The question was which of 8 crystals of space group P-3m1 that contain tungsten had a c-axis phonon-limited resistivity at 300 K of 9 μΩ cm, within 1 μΩ cm. The c-axis phonon-limited resistivity at 300 K was calculated for one candidate at a time with PBEsol in the unnamed code. Earlier calculations had provided the Fermi velocity for every candidate. These values are given in the following table.

```
candidate  mean Fermi velocity (×10⁵ m/s)
WMoC2                                3.61
WMo2                                 7.62
Ta2W                                 4.82
HfWC2                                3.94
Nb2W                                 5.03
W2Mo                                 7.94
VWC2                                 3.42
NbW2                                 8.05
```

Earlier results for crystals of space group P-3m1 that contain tungsten showed that those with a higher Fermi velocity mostly had a lower c-axis phonon-limited resistivity at 300 K, and this guided the choice of candidates. The first candidate was WMoC2, whose c-axis phonon-limited resistivity at 300 K came out as 24 μΩ cm. The result was too high. A candidate with a higher Fermi velocity was therefore chosen, Nb2W at 5.03 ×10⁵ m/s, and it gave 9 μΩ cm. The search was complete when Nb2W gave 9 μΩ cm, meeting the target of 9 μΩ cm after two runs.